Finding the biaxial strain in the (001) plane that gives Ta2O5 (Pmmn) a chosen volume per atom

For Ta2O5 (Pmmn), we search for the biaxial strain in the (001) plane that brings the volume per atom to 14.567 Å³, allowing a deviation of 0.060 Å³. All runs use PBEsol in the unnamed code. Only the following settings are available for runs: 0, +1.5, +3 and +4.5 %.

A first calculation at 0 % yields 13.781 Å³. At this stage the value is too low. Physics helps with the next step: stretching a crystal usually gives it more volume. We therefore choose +1.5 %, which gives 14.144 Å³.

A straight line through the last two runs reaches the target at about +3.2 %. The nearest available setting is +3 %, which gives 14.542 Å³. Since this is within the tolerance, the search is finished after three runs.

The table below lists every run described above, in the order in which it was carried out.

<table>
<tr><th>strain (%)</th><th>volume per atom (Å³)</th></tr>
<tr><td>0</td><td>13.781</td></tr>
<tr><td>1.5</td><td>14.144</td></tr>
<tr><td>3</td><td>14.542</td></tr>
</table>